There are 9 candidates, all crystals that contain tungsten. The goal is a density of 10.27 g/cm³, with a tolerance of 0.20 g/cm³. Calculations use revPBE+D3(BJ) in VASP 6.6.1, one crystal at a time.

The table below gives the known mean atomic mass of each candidate.

| candidate | structure | mean atomic mass (u) |
|---|---|---|
| WC | rock salt | 97.93 |
| WGe | rock salt | 128.24 |
| WSi2 | P6_222 | 80.00 |
| WC | Cmmm | 97.93 |
| WO3 | P4/nmm | 57.96 |
| WS | CsCl type | 107.95 |
| WS2 | P6_3/mmc | 82.65 |
| AuW | zinc blende | 190.41 |
| WSi2 | I4/mmm | 80.00 |

Among crystals that contain tungsten, a higher mean atomic mass mostly goes with a higher density. Earlier results show this. The choice of candidate follows it. AuW is calculated first. It gives 13.34 g/cm³. The value lies above the target. A candidate with a lower mean atomic mass is needed. WGe, at 128.24 u, gives 12.90 g/cm³. The result exceeds the target. So the search moves to a lower mean atomic mass, picking WC (rock salt) (97.93 u). The result is 15.91 g/cm³. WC (rock salt) breaks the rule of thumb. Its result lies further from the target. So the mean atomic mass is not all that counts. Being too high, the result pointed to a lower mean atomic mass. WSi2 (P6_222) (80.00 u) was calculated next and gave 10.26 g/cm³. This is the crystal sought. The search ends after four runs.